The exercise asked which of 11 crystals of three elements had a mean nearest-neighbour distance of 2.2897 Å, within 0.0300 Å. The mean nearest-neighbour distance was calculated with r2SCAN+D3(BJ)-ATM in the unnamed plane-wave code, one candidate at a time.

The mean atomic mass of each candidate was already known and was listed in the table below.

\begin{tabular}{lrr}
\hline
candidate & structure & mean atomic mass (u) \\
\hline
GaIn3O6 & R32 & 51.02 \\
YCuO2 & R-3m & 46.11 \\
Sn4Se7S & Pm & 88.31 \\
In3B5N8 & P3m1 & 31.91 \\
LaBiO4 & C2/c & 68.65 \\
GaInS2 & P-6m2 & 62.17 \\
Ga2SbP & R3m & 73.05 \\
Zn2SeS & P3m1 & 60.45 \\
In2PN & P-4m2 & 68.66 \\
In3Sb2As & P3m1 & 110.48 \\
Na3AuI4 & R-3m & 96.69 \\
\hline
\end{tabular}

Among crystals of three elements, earlier results showed that the mean nearest-neighbour distance was mostly larger where the mean atomic mass was higher. The search followed this trend.

For the first candidate, In3Sb2As, the calculation gave 2.7389 Å. Since the last result was too high, a candidate with a lower mean atomic mass was taken. For Sn4Se7S (88.31 u), 2.6755 Å was obtained. The last value exceeded the target, so LaBiO4, with its lower mean atomic mass of 68.65 u, was calculated next, giving 2.1182 Å. According to a straight line through the two latest points, the target corresponded to a mean atomic mass near 74.70 u. We chose Ga2SbP, whose mean atomic mass of 73.05 u came closest, and obtained 2.4288 Å. Being too high, the result led to the choice of In2PN, a crystal with a lower mean atomic mass of 68.66 u, which yielded 2.2949 Å. The result was within the tolerance of the target, which identified this crystal as the one sought.